# Al2CoNi (P2_1): density against pressure

For Al2CoNi (P2_1), the density is to be brought to 6.28 g/cm³ within 0.01 g/cm³ by choosing the pressure. Runs use r2SCAN in the unnamed plane-wave code. Runs are possible only at 0, 3, 6 and 9 GPa.

At 0 GPa, the first calculation gives 5.99 g/cm³. So far the result is too low. It is known that pressure raises the density. The search therefore moves to 3 GPa, which gives 6.09 g/cm³.

The last two runs, joined by a straight line, point to about 8.7 GPa. The run is made at 9 GPa, the nearest setting, and gives 6.27 g/cm³. This lies close enough to the target of 6.28 g/cm³, and the search stops after three runs.